This entry searches 11 crystals that contain terbium for a density of states near the Fermi level of 3.197 states/eV per atom, allowing a deviation of 0.100 states/eV per atom. Each candidate is calculated separately with PBE in VASP 6.6.1. The table below gives, for each candidate, the volume per atom obtained in earlier calculations.

| candidate | structure | volume per atom (Å³) |
|---|---|---|
| TbGa5Co | P4/mmm | 17.4 |
| TbY2ClO4 | P4/mmm | 17.2 |
| TbTe | rock salt | 30.9 |
| Tb2BiO2 | I4/mmm | 21.0 |
| TbO | rock salt | 14.5 |
| TbRhSi3 | I4mm | 17.1 |
| TbTe | WC type | 31.3 |
| TbSe | rock salt | 25.2 |
| TbNi4Si | Cmmm | 13.7 |
| TbS | rock salt | 22.0 |
| Tb3Al | Cu3Au type | 26.6 |

Within crystals that contain terbium, earlier calculations show that a higher density of states near the Fermi level mostly accompanies a larger volume per atom. Candidates are chosen with this in mind. TbGa5Co is calculated first and gives 0.913 states/eV per atom. This is too low, so a crystal with a larger volume per atom is taken next: TbTe (rock salt), whose volume per atom is 30.9 Å³. It gives 3.132 states/eV per atom. Its value lies within the tolerance, and this crystal is accordingly the one that was sought. The search required two runs.